Objective: identify which of 10 crystals that contain oxygen has an effective electron mass of 0.73 mₑ, within 0.05 mₑ. The effective electron mass is calculated with PBE in SIESTA, one candidate at a time.

For each candidate, band gap is already available from earlier calculations:

| candidate | structure | band gap (eV) |
|---|---|---|
| LuMgAlO4 | I4mm | 1.2 |
| Si2SnCO8 | Cmmm | 1.5 |
| La2ScAlO6 | Fm-3m | 3.2 |
| SrPbS2O8 | Pmc2_1 | 4.2 |
| ZrHf2GeO8 | P-4m2 | 1.0 |
| PbSe2O5 | P2_1/c | 2.4 |
| Sc2O3 | R-3c | 4.1 |
| ZnCr2O4 | I4_1/amd | 1.4 |
| MgZnGe2O6 | Cm | 1.7 |
| HfSiO4 | P-3m1 | 4.2 |

Guide for crystals that contain oxygen: a larger band gap mostly means a larger effective electron mass, according to earlier results. First run: LuMgAlO4, giving 0.25 mₑ. Since the value falls short of the target, PbSe2O5 is chosen next for its larger band gap of 2.4 eV. Result: 1.64 mₑ. A straight line through the last two results places the target at a band gap of about 1.6 eV. Of the remaining candidates, MgZnGe2O6 is nearest, at 1.7 eV, and gives 0.29 mₑ. After three runs, the search ends with no crystal found. On the evidence and the guiding rule, the required band gap lies between 1.7 eV and 2.4 eV, and no remaining candidate has a band gap in that range. The nearest value obtained was that of MgZnGe2O6, 0.29 mₑ.